### A screen of mercury-doped crystals that contain oxygen by substitution energy

We looked for a crystal among 12 mercury-doped crystals that contain oxygen whose substitution energy is 1.86 eV, with a tolerance of 0.20 eV. Each candidate was calculated in turn with MACE-MPA-0 in MACE 0.3.16.

For each candidate, the change in volume per atom is known from previous calculations:

```json
[
  {"candidate": "La2AlGaO6", "crystal structure": "R-3", "defect": "Hg-doped, cell of 40 atoms", "change in volume (%)": 4.1},
  {"candidate": "CaAl2O4", "crystal structure": "P2_1/m", "defect": "Hg-doped, cell of 56 atoms", "change in volume (%)": 3.5},
  {"candidate": "AlGaIn2O6", "crystal structure": "P-6m2", "defect": "Hg-doped, cell of 30 atoms", "change in volume (%)": 1.5},
  {"candidate": "MgAlInO4", "crystal structure": "R3m", "defect": "Hg-doped, cell of 28 atoms", "change in volume (%)": 4.8},
  {"candidate": "LuCu2O4", "crystal structure": "I4_1/a", "defect": "Hg-doped, cell of 28 atoms", "change in volume (%)": 3.6},
  {"candidate": "CdO", "crystal structure": "rock salt", "defect": "Hg-doped, cell of 32 atoms", "change in volume (%)": 0.8},
  {"candidate": "ScGaCu2O4", "crystal structure": "P-3m1", "defect": "Hg-doped, cell of 32 atoms", "change in volume (%)": 4.6},
  {"candidate": "Ga2InCuO4", "crystal structure": "P-6m2", "defect": "Hg-doped, cell of 32 atoms", "change in volume (%)": 4.1},
  {"candidate": "Ag2BiO3", "crystal structure": "Pc", "defect": "Hg-doped, cell of 24 atoms", "change in volume (%)": 1.6},
  {"candidate": "NaLiNb2O6", "crystal structure": "R3", "defect": "Hg-doped, cell of 40 atoms", "change in volume (%)": 2.1},
  {"candidate": "AlIn3O6", "crystal structure": "R3", "defect": "Hg-doped, cell of 40 atoms", "change in volume (%)": 0.8},
  {"candidate": "AlGaO3", "crystal structure": "R3c", "defect": "Hg-doped, cell of 40 atoms", "change in volume (%)": 2.9}
]
```

Earlier results for mercury-doped crystals that contain oxygen show that those with a larger change in volume per atom mostly have a higher substitution energy. We used this to guide which candidate to try. The first candidate is Hg-doped AlGaIn2O6, and its substitution energy comes out as 4.19 eV. Since this is too high, the next candidate should have a smaller change in volume per atom. We chose Hg-doped CdO (0.8 %) and got 1.89 eV. The result for Hg-doped CdO, 1.89 eV, is within the tolerance, so Hg-doped CdO is our answer. The search took two runs.